To pin down the pressure at which TiB2 (P6/mmm) had a mean nearest-neighbour distance of 1.920 Å, within 0.001 Å, a series of LDA runs was made in CP2K. Only a fixed set of settings was available for the simulations: 0, 2.5, 5 and 7.5 GPa.

The initial run was made at 0 GPa and gave 1.931 Å. With the current value too high, the search drew on a basic fact: pressure usually brings the atoms closer together. Following it, the next run was made at 2.5 GPa and gave 1.926 Å. A linear estimate from the last two runs put the target near 5.5 GPa, so the run was made at 5 GPa, the closest setting available. It gave 1.921 Å. This result fell within the tolerance, so no further runs were needed. In all, the search took three runs.